Target: a longitudinal speed of sound of 5.41 km/s, with a tolerance of 0.05 km/s, from a pool of 9 crystals that contain molybdenum. We calculate candidates one by one with PET-OMAD-S in UPET.

Earlier calculations provide the mean nearest-neighbour distance for every candidate, listed in the following table.

```
candidate  structure  mean nearest-neighbour distance (Å)
PtMo            Pmma                                2.717
CuRuMo2         P4mm                                2.610
MoB         I4_1/amd                                2.083
GaMo6P          Pm-3                                2.488
NbMo          P4/nmm                                2.743
WMo2Sn6         C222                                2.875
IrMoO5          Amm2                                1.881
TaNbMoP3         P-6                                2.481
NiRu2Mo        P-6m2                                2.589
```

In earlier results for crystals that contain molybdenum, the longitudinal speed of sound was mostly lower where the mean nearest-neighbour distance was larger. This tells us which candidate to try next.

The first candidate is CuRuMo2, and its longitudinal speed of sound comes out as 5.52 km/s. Since that is too high, we choose PtMo, with a larger mean nearest-neighbour distance of 2.717 Å, and obtain 5.41 km/s. This is the crystal we were after, found after two runs.